Among 16 crystals of space group R3m, a crystal with a band gap of 2.9 eV ± 0.2 eV is sought. Candidates are calculated one after another using GPAW at the r2SCAN+D3(BJ) level. The crystal structures used here had previously been relaxed with r2SCAN. Known values of the mean atomic mass for all candidates are given in the following table.

| candidate | mean atomic mass (u) |
|---|---|
| Al2AsP | 40 |
| CsIO3 | 62 |
| MgSnBi2 | 140 |
| KIO3 | 43 |
| ZnInAsTe | 96 |
| Al2SbAs | 63 |
| ZnInBiTe | 129 |
| MgSnSb2 | 97 |
| Ga2AsP | 61 |
| Sn2AsP | 86 |
| CsRbLiInCl6 | 55 |
| AlCuSe2 | 62 |
| AlAuSe2 | 95 |
| RbClO3 | 34 |
| In2AsP | 84 |
| ZnAlAsS | 50 |

Earlier results for crystals of space group R3m show that those with a higher mean atomic mass mostly have a smaller band gap. This is used to guide the choice of candidates.

A first calculation for Al2SbAs gave a band gap of 0.9 eV.

To bring the value up, the next pick had a lower mean atomic mass. It was RbClO3, whose mean atomic mass was 34 u, and the result was 5.7 eV.

A linear estimate from the last two points places the target near a mean atomic mass of 51 u. The closest remaining candidate is ZnAlAsS, at 50 u, which yielded 1.8 eV.

A straight line through the last two results put the target at a mean atomic mass of about 45 u. Of the remaining candidates, KIO3 came nearest (43 u) and gave 2.9 eV.

With this result inside the tolerance, the search among the crystals was concluded after four runs.